The aim is a formation energy of -2.004 eV/atom (within 0.090 eV/atom) among 10 crystals that contain strontium. PBE calculations in CP2K treat one candidate at a time.

For each candidate, the mean nearest-neighbour distance from earlier calculations is shown below.

```
candidate   structure  mean nearest-neighbour distance (Å)
BaSr2Hf3O9     P4/mmm                                 2.24
SrHgTe2          R-3m                                 3.19
BaSrZr2O6      P4/mmm                                 2.27
SrSn2PbO6      P4/mmm                                 2.24
Sr2I2O           Cmmm                                 2.91
BaSrZr2Te6      P-6m2                                 3.11
Sr2MgWO6       P4/mcc                                 2.08
Sr3Zr2O7       I4/mmm                                 2.22
Sr2TiSnO6        P4mm                                 2.11
SrSe        rock salt                                 3.16
```

For crystals that contain strontium, earlier results show that a larger mean nearest-neighbour distance mostly goes with a higher formation energy. This trend guides the choice of the next candidate. For BaSrZr2O6, the first candidate, the calculated formation energy is -3.279 eV/atom. Next is Sr2I2O, whose mean nearest-neighbour distance of 2.91 Å is larger. Its result is -2.011 eV/atom. This identifies the crystal sought, which concludes the search.